The aim is to find the pressure that brings the band gap of SrSnO3 (I4/mcm) to 2.04 eV, to within 0.02 eV. Each run is a calculation with PBEsol in FLEUR. The geometries come from an earlier relaxation with HSE06. Calculations are available only at 0, 1.5, 3 and 6 GPa.

The calculation at 0 GPa, the first in the series, gives 1.85 eV. The search began at the end of the range of settings, where the result came out too low. This leaves settings on one side only. With 1.5 GPa the calculation gives 1.95 eV.

By a linear estimate from the last two runs, the target lies at about 2.9 GPa. The closest setting that can be used is 3 GPa, and it gives 2.04 eV. Since the value is now within the tolerance, no further runs are needed. The search took three runs in all.